We want to find the strain along [110] under uniaxial stress at which Zr4Co7Ge6 (Im-3m) has a volume per atom of 14.44 Å³, give or take 0.01 Å³. The runs use PBE in VASP. Only the following settings are available for runs: -0.5, 0, +0.5 and +1 %.

We start at 0 % and get 14.40 Å³.

The result so far is too low. Since stretching a crystal usually gives it more volume, the next run moves to +1 %, which gives 14.48 Å³.

The last two results, joined by a straight line, point to about +0.50 %. Running at the nearest available setting, +0.5 %, gives 14.44 Å³.

That is close enough to 14.44 Å³, and the search ends after three runs.